Calculations with PBE, run in Quantum ESPRESSO 7.5, are used to locate the strain along [1-100] under uniaxial stress at which the mean nearest-neighbour distance of MoN (NiAs type) comes to 2.164 Å, with a tolerance of 0.001 Å. Calculations are available at -4.5, -3, -1.5 and 0 % and at no other settings.

At 0 %, the starting point, the result is 2.177 Å.
With the current result too high, the next step follows from the fact that stretching a crystal usually moves its atoms apart. That step is -1.5 %, and its value is 2.170 Å.
Drawing a straight line through the two latest points, one expects the target at roughly -2.8 %. At -3 %, the nearest setting available, the calculation gives 2.164 Å.
Since this falls within the tolerance, the search is complete.